Setting the volume per atom of MnFe2Ni5Pt4 (Pmm2) by strain along [100] under uniaxial stress

Target: a volume per atom of 12.49 Å³, within 0.01 Å³, for MnFe2Ni5Pt4 (Pmm2). Setting varied: strain along [100] under uniaxial stress. Method: PBEsol in VASP 6.6.1. The accessible settings are limited to -3, -1.5, 0, +1.5 and +3 %.

Starting at 0 %, the value is 12.43 Å³. The value so far is too low. Since stretching a crystal usually gives it more volume, the next run uses +3 %, which gives 12.54 Å³. A straight line through the two latest results meets the target near +1.6 %, so the next run uses +1.5 % and gives 12.48 Å³. This is within the tolerance, so the search ends.